**Searching crystals of space group Imm2 that contain arsenic for a target volume per atom**

Among 14 crystals of space group Imm2 that contain arsenic, we seek one with a volume per atom of 29.630 Å³ within 0.500 Å³. The calculations use MACE-MPA-0 as implemented in MACE, one candidate at a time. The mean atomic mass is already known for every candidate, as listed below.

```
candidate   mean atomic mass (u)
In3Sb2As                   110.5
In2BAs3                     77.5
Al3AsN2                     30.6
TiSnAs2Te2                  95.3
In5As4P                     90.5
GaIn2SbAs2                  95.2
Al5As2P3                    37.8
Al2In3As5                   77.3
Al4GaAs3P2                  46.4
AlGa2As2N                   55.0
GaIn2As2P                   80.0
Ga5Sb4As                    91.1
Al3BiAsP                    66.0
Ga5As4P                     67.9
```

Previous results on crystals of space group Imm2 that contain arsenic indicate that the volume per atom is mostly larger where the mean atomic mass is higher. The search relies on this trend. Our first candidate, Al4GaAs3P2, yields 22.306 Å³. Since the value is below the target, we try GaIn2As2P, with a higher mean atomic mass of 80.0 u. This gives 26.532 Å³. By a linear estimate, the target corresponds to a mean atomic mass of about 104.6 u. In3Sb2As, at 110.5 u, is the nearest remaining choice. It yields 33.938 Å³. We draw a straight line through the last two results. It places the target near a mean atomic mass of 92.8 u. The nearest remaining candidate, Ga5Sb4As at 91.1 u, gives 28.565 Å³. The last two results define a straight line. It meets the target at a mean atomic mass of roughly 94.9 u. We take GaIn2SbAs2 (95.2 u), the nearest candidate left, and obtain 29.809 Å³. The search is complete after five runs, as this crystal meets the target within the tolerance.